# Tuning the density of CoCuAu2 (C2/m) through the pressure

Calculations with EAM in LAMMPS locate the pressure at which the density of CoCuAu2 (C2/m) comes to 15.2 g/cm³, accepting a deviation of 0.1 g/cm³. We compute this quantity only at 0, 3, 6 and 12 GPa.

The search begins at 0 GPa, which yields 14.9 g/cm³. So far the value is too low. The known trend that pressure raises the density points toward 6 GPa, and the run there produces 15.5 g/cm³. A linear estimate from the last two runs puts the target near 3.0 GPa, so we run at 3 GPa, the closest available setting, and obtain 15.2 g/cm³. The result meets the tolerance, and no further runs are needed.